The aim is a volume per atom of 14.13 Å³ for YN (rock salt), within 0.02 Å³, and the strain along [110] under uniaxial stress needed for it is determined by calculation (PBEsol, GPAW 26.7.0). For this question, results can be obtained at -4.5, -3, -1.5 and 0 % only.

A first run was made at 0 %, giving 14.25 Å³. The result so far is too high. Given that stretching a crystal usually gives it more volume, the appropriate next setting is −1.5 %, and the value obtained with it is 14.12 Å³. This agrees with the target of 14.13 Å³ within the tolerance. The search is therefore completed, after two runs. The setting that would give exactly 14.13 Å³ is estimated at about −1.38 % by interpolation between the runs.